Finding a target transverse speed of sound among crystals of space group Cmmm

Calculations in VASP 6.6.1 with PBE give the transverse speed of sound of one candidate at a time. The search covers 12 crystals of space group Cmmm. The target is 5.483 km/s, within 0.100 km/s. Earlier calculations give the volume per atom of each candidate. The table lists them.

| candidate | volume per atom (Å³) |
|---|---|
| TaSbO4 | 13.846 |
| IrWO4 | 11.337 |
| MnSiO4 | 8.771 |
| HfW | 18.412 |
| SiGeO4 | 8.867 |
| TaInS2O2 | 17.028 |
| ScNbO4 | 12.132 |
| YTaO4 | 13.529 |
| HfTeO4 | 13.688 |
| LiFeF4 | 11.429 |
| ZrSiO4 | 10.546 |
| SnTeO4 | 13.756 |

For crystals of space group Cmmm, earlier results help. When the volume per atom is larger, the transverse speed of sound is mostly lower. The choice follows this trend.

For HfTeO4, the first candidate, the calculation gives 3.131 km/s. The value is below the target. Next is MnSiO4, with a smaller volume per atom of 8.771 Å³. It gives 5.572 km/s. It meets the tolerance. This crystal is the answer, found after two runs.